A search of single layers for a given in-plane Young's modulus

Given 8 single layers, we look for one whose in-plane Young's modulus equals 69.1 N/m within 4.0 N/m, calculating candidates one by one with GFN1-xTB in tblite. For each candidate, the mean nearest-neighbour distance from earlier calculations is:

```
candidate	mean nearest-neighbour distance (Å)
Mo2SeS3	2.471
Si3C5	1.610
PtSe2	2.538
Si3GeC4	1.840
Mo3Se2S4	2.483
NbWSeS3	2.421
B3PN2	1.539
GaN	1.921
```

Earlier results for single layers show that those with a larger mean nearest-neighbour distance mostly have a lower in-plane Young's modulus. This guides the choice of the next candidate. Start with Si3C5. The result is 150.6 N/m. The value exceeds the target, so the choice moves to a larger mean nearest-neighbour distance. NbWSeS3 (2.421 Å) gives 68.8 N/m. The search therefore ends with this crystal.